# Selecting from chromium vacancies by defect formation energy

The aim is to find, among 12 chromium vacancies, one with a defect formation energy of 4.305 eV (tolerance 0.200 eV). Each candidate is calculated in turn with r2SCAN in VASP 6.6.1. Below are the maximum shifts of a host atom of the candidates, as found in earlier calculations.

| candidate | crystal structure | defect | max. shift of a host atom (Å) |
|---|---|---|---|
| ZnCr2Se4 | spinel | Cr vacancy, cell of 27 atoms | 0.1 |
| CrGaO3 | R3c | Cr vacancy, cell of 39 atoms | 0.2 |
| Cr2CoO4 | spinel | Cr vacancy, cell of 27 atoms | 0.2 |
| ZrCr2 | cubic Laves | Cr vacancy, cell of 23 atoms | 0.1 |
| Ti3CrN4 | P4/mmm | Cr vacancy, cell of 31 atoms | 0.1 |
| CrB | Cmcm | Cr vacancy, cell of 23 atoms | 0.0 |
| CrO2 | P4_2/mnm | Cr vacancy, cell of 23 atoms | 0.2 |
| Cr4AlCuSe8 | F-43m | Cr vacancy, cell of 27 atoms | 0.2 |
| NaCrS2 | R-3m | Cr vacancy, cell of 27 atoms | 0.2 |
| Cr4Se3S3 | R3 | Cr vacancy (site 2 of 4), cell of 29 atoms | 0.2 |
| Cr2CdSe4 | spinel | Cr vacancy, cell of 27 atoms | 0.1 |
| CrSiTe3 | – | Cr vacancy, sheet, cell of 29 atoms | 0.2 |

For chromium vacancies, earlier results mostly pair a larger maximum shift of a host atom with a higher defect formation energy, and this guides the search. We start with the Cr vacancy in CrGaO3, which gives 7.229 eV. Too high. Next is the Cr vacancy in ZnCr2Se4, with the smaller maximum shift of a host atom of 0.1 Å, giving 4.252 eV. The target, 4.305 eV, is met within tolerance, so the search ends with this crystal after two runs.